For PdBi (NiAs type), the thickness of a film with (10-10) faces is changed until the mean nearest-neighbour distance comes to 2.785 Å, within 0.003 Å. Method: PET-MAD-S 1.6. Program: UPET. Runs are available only at 3.7, 7.4, 11.1 and 14.7 Å.

The search starts at 3.7 Å. The result is 2.754 Å. Since the first value was too low and came from an end setting, the search can only move one way. It moves to 11.1 Å, which gives 2.801 Å. The target lies between the results at 3.7 Å and 11.1 Å. So the next run is at 7.4 Å, between them. It gives 2.786 Å. This meets the target of 2.785 Å. No further runs.

Runs, in the order made:

```
thickness (Å)  mean nearest-neighbour distance (Å)
3.7                                          2.754
11.1                                         2.801
7.4                                          2.786
```